The aim was to find which of 8 films with (10-10) faces has an electron affinity of 2.24 eV, within 0.08 eV. Candidates were calculated one after another using PBEsol in the unnamed plane-wave code.

For each candidate, the band gap has been calculated previously. The values are collected below.

```
candidate	crystal structure	film	band gap (eV)
Al3GaB2N6(10-10)	–	9 Å, B at the surface	3.22
CsCaBr3(10-10)	P6_3/mmc	6.7 Å	4.36
Mg2SnS3(10-10)	P-3m1	16.4 Å	0.75
CdTe(10-10)	P3_121	13.1 Å	0.57
PbSnS2(10-10)	R-3m	8.3 Å	0.40
AlAs(10-10)	wurtzite	17.4 Å	1.47
Ga2InP3(10-10)	P6_3mc	10.2 Å	1.00
InAs(10-10)	wurtzite	7.4 Å	0.81
```

The search is guided by a trend seen in earlier results for films with (10-10) faces. In these, a larger band gap is mostly accompanied by a smaller electron affinity.

We started with InAs(10-10), which gave 4.12 eV. The value was too high. The next candidate, CsCaBr3(10-10), has a larger band gap of 4.36 eV, and it gave 1.76 eV. A straight line through the last two results puts the target at a band gap of about 3.64 eV. Of the remaining candidates, Al3GaB2N6(10-10) comes nearest, at 3.22 eV, and it gave 3.03 eV. After three runs, no candidate met the search criterion. The values obtained, together with the selection rule, place the band gap of the sought crystal between 3.22 eV and 4.36 eV. No remaining untested crystal has a band gap in that range. The nearest value, 1.76 eV, was obtained for CsCaBr3(10-10).